### Setting the band gap of Zn2BeHgTe4 (C2) by biaxial strain in the (001) plane

The target is a band gap of 1.737 eV for Zn2BeHgTe4 (C2), within 0.010 eV. To find the biaxial strain in the (001) plane that gives it, runs with HSE06@PBE in GPAW were made. Geometries come from an earlier relaxation with PBEsol. For this search, the permitted settings are 0, +0.8, +1.6 and +2.4 % and no others.

The first run, at 0 %, gives 1.816 eV. Because the opening run already used the outermost setting and came out too high, the search could move in one direction only. The next run used +1.6 %, with the result 1.634 eV.

The last two runs, joined by a straight line, point to about +0.69 %. Taking the nearest setting, +0.8 %, gives 1.739 eV. With 1.739 eV at +0.8 %, the target of 1.737 eV is met after three runs.